Target: a volume per atom of 16.66 Å³ ± 0.04 Å³ for WS2 (P6_3/mmc). Setting varied: biaxial strain in the plane normal to [001]. Method: PBEsol in the unnamed plane-wave code. Runs are available only at 0, +0.6, +1.2 and +3 %.

Run 1 at 0 %: 16.48 Å³. The current value is too low, and stretching a crystal usually gives it more volume. This points to +1.2 % as the next setting. It gives 16.82 Å³. A straight line through the last two runs reaches the target at about +0.64 %. The nearest available setting, +0.6 %, gives 16.65 Å³. The result matches the target of 16.66 Å³ within the tolerance, so the search stops after three runs.

The runs described above are summarized below in chronological order.

| strain (%) | volume per atom (Å³) |
|---|---|
| 0 | 16.48 |
| 1.2 | 16.82 |
| 0.6 | 16.65 |